The question is which biaxial strain in the (001) plane brings the density of SeO2 (Pmc2_1) to 4.187 g/cm³, within 0.008 g/cm³. It is answered with PBE+D3(BJ) in Quantum ESPRESSO. Values are available at -1, 0, +1 and +2 %. Other settings have no entries.

The search begins at -1 %, with a result of 4.205 g/cm³. The value so far is too high. Since stretching a crystal usually lowers its density, the next run uses +1 %. It gives 4.129 g/cm³.

Since the target lies between the runs at -1 % and +1 %, we try 0 %. The result is 4.166 g/cm³. There is no setting within the tolerance. The target, 4.187 g/cm³, lies between the results for -1 % and 0 %. No other setting falls between these two. Of the two, -1 % is closer, with 4.205 g/cm³. A linear estimate for the target is about -0.5 %.